Our question is simple to state: what biaxial strain in the (0001) plane brings the density of InN (wurtzite) to 6.38 g/cm³, to within 0.02 g/cm³? Calculations with MACE-MPA-0 in MACE will tell us. Runs are available at -1.5, 0, +1.5 and +3 % and at no other settings.

Starting at 0 %, the calculation returns 6.61 g/cm³.
Our current value is too high. Because stretching a crystal usually lowers its density, the next run uses +1.5 %, and the result is 6.49 g/cm³.
A linear estimate from the last two runs points to about +2.9 %. The nearest setting available is +3 %, and there the result is 6.38 g/cm³.
That result is close enough to 6.38 g/cm³, and we can stop.